**Finding the pressure at which Al (fcc) reaches a target Fermi velocity**

Target: a Fermi velocity of 14.753 ×10⁵ m/s for Al (fcc), within 0.002 ×10⁵ m/s. Setting to vary: pressure. Each value is calculated with PBEsol in FLEUR MaX-R8.1. The setting is limited to a fixed set. It can take 0, 2.5, 5 and 10 GPa, and nothing in between.

The search begins at 10 GPa, where the value is 14.749 ×10⁵ m/s.

As the first run was made at an end of the range and fell short, there is just one direction left to explore. Trying 5 GPa gives 14.761 ×10⁵ m/s.

We stop here with no setting found. The results for 5 GPa and 10 GPa lie on either side of 14.753 ×10⁵ m/s, and no setting lies between them. Both miss the tolerance. The closest result is 14.749 ×10⁵ m/s, from 10 GPa. The target would be reached at about 8.3 GPa on a straight line.